The search concerned Ti3Sn (Cu3Au type): at which biaxial strain in the (001) plane would its volume per atom be 17.66 Å³, within 0.02 Å³? It was carried out with HSE06 in the unnamed plane-wave code. Only the settings -1.6, -0.8, 0, +0.8 and +1.6 % were open to calculation.

A first run was made at 0 %. It gave 17.82 Å³.

Because stretching a crystal usually gives it more volume, and the value up to this point was too high, -1.6 % was taken as the next setting. It yielded 17.65 Å³. With this value inside the tolerance, the search was complete after two runs.